We want to find the biaxial strain in the (001) plane at which Na2Re2AsP (P4mm) has a density of states near the Fermi level of 0.58 states/eV per atom, within 0.01 states/eV per atom. To find it, we use calculations with PBE, carried out in GPAW. Calculations are available only at the following settings: -1.5, 0, +1.5 and +3 %.

We start at +1.5 % and obtain 0.53 states/eV per atom. The value is too low. Since one run cannot tell us in which direction to move, we try a second setting, 0 %, and obtain 0.50 states/eV per atom. Taking the last two runs and joining them with a straight line, we expect the target at roughly +4.0 %. The closest available setting, +3 %, gives 0.59 states/eV per atom. This is within the tolerance of the target, so the search ends here.